**The strain along [100] under uniaxial stress at which GaInSeS (Pm) reaches a target band gap**

The question here is which strain along [100] under uniaxial stress gives GaInSeS (Pm) a band gap of 2.15 eV, to within 0.01 eV. Calculations with PBE0@PBE, run in GPAW, are used to answer it. All calculations start from structures that were relaxed earlier with PBE+D3(BJ). Calculations are available only at the following settings: -0.75, 0, +0.75 and +1.5 %.

We begin at 0 %, which yields 2.10 eV. The value lies below the target, and a single point does not tell the direction, so we try +1.5 % next and obtain 1.98 eV. Assuming a straight-line dependence through the last two runs, the target would be met at about -0.62 %. At -0.75 %, the nearest available setting, the result is 2.15 eV. The deviation from the target is now within the tolerance. The search therefore ends after three runs.